This entry looks for a transverse speed of sound of 2.78 km/s, to within 0.07 km/s, among 8 crystals of space group Pmm2 that contain phosphorus, calculating one candidate at a time with LDA in CP2K 2026.2. Candidates and their known mean atomic mass:

```json
[
  {"candidate": "In3BAs2P2", "mean atomic mass (u)": 70.88},
  {"candidate": "Al4SbAsP2", "mean atomic mass (u)": 45.82},
  {"candidate": "Al2In2SbAsP2", "mean atomic mass (u)": 67.78},
  {"candidate": "GaInAsP", "mean atomic mass (u)": 72.61},
  {"candidate": "Al3BAs2P2", "mean atomic mass (u)": 37.94},
  {"candidate": "AlInAsP", "mean atomic mass (u)": 61.92},
  {"candidate": "In4Sb3P", "mean atomic mass (u)": 106.94},
  {"candidate": "B4SbAsP2", "mean atomic mass (u)": 37.73}
]
```

Among crystals of space group Pmm2 that contain phosphorus, a higher mean atomic mass has mostly gone with a lower transverse speed of sound in earlier results, so the choice is made with that in mind.

Starting with B4SbAsP2, the result is 5.33 km/s.

Above target, so the next pick is In4Sb3P, whose mean atomic mass, 106.94 u, is higher. Result: 2.08 km/s.

Too low. Next is GaInAsP, which has a lower mean atomic mass (72.61 u), giving 2.74 km/s.

That matches the target within tolerance, and the search ends with this crystal.